Calculations with PBEsol in VASP were used to determine at which strain along [010] under uniaxial stress the volume per atom of Ta2FeBiO8 (Cm) comes to 12.743 Å³, within 0.008 Å³. Runs are available at -1, 0, +1 and +2 % and at no other settings, which means the setting in question can only be one of these.

At 0 %, the first value obtained is 12.688 Å³.

It is known that stretching a crystal usually gives it more volume. With the current value too low, this pointed the search toward +2 %, and the run there gave 12.796 Å³.

Drawing a straight line through the two most recent points puts the target at roughly +1.0 %, and the run at +1 %, the nearest available setting, yields 12.742 Å³.

This satisfies the tolerance, and the search is complete.